The question for TiCoAs (half-Heusler) is at which pressure its mean nearest-neighbour distance reaches 2.4091 Å, within 0.0020 Å. We answer it with PBE calculations in CP2K 2026.2. Runs exist for 0, 2.5, 5 and 10 GPa and for no other settings, so the question has to be answered on this grid.

The search begins at 0 GPa, where the value is 2.4319 Å. Our current result is too high. We know from physics that pressure usually brings the atoms closer together. This points to 5 GPa as the next setting, and the calculation gives 2.4086 Å. Since this lies within the tolerance, no further runs are needed. In total the search took two runs.